The aim is to find the biaxial strain in the (0001) plane giving ScVC2 (R-3m) a mean nearest-neighbour distance of 2.1227 Å, accurate to 0.0010 Å. Each run is an LDA calculation in VASP 6.6.1. We can run calculations at -0.75, 0, +0.75 and +1.5 % and at no other settings.

We start at -0.75 %, which gives 2.1089 Å. As stretching a crystal usually moves its atoms apart, and the result so far is too low, +0.75 % is tried next. It yields 2.1229 Å. That is close enough to the target of 2.1227 Å, and the search stops after two runs.